Calculations with r2SCAN in VASP are used to find the pressure for which GaIn5Sb6 (C2/m) attains a volume per atom of 27.02 Å³, to within 0.04 Å³. The settings considered here are restricted to 0, 0.5, 1 and 2 GPa.

A first calculation at 0 GPa gives 27.50 Å³. It is known that pressure lowers the volume per atom. With the current value too high, the calculation was therefore repeated at 0.5 GPa, which yielded 27.27 Å³. A straight line through the last two runs reaches the target at about 1.04 GPa. The nearest available setting, 1 GPa, gives 27.03 Å³. The target is thus reached within the tolerance, and the search was completed after three runs.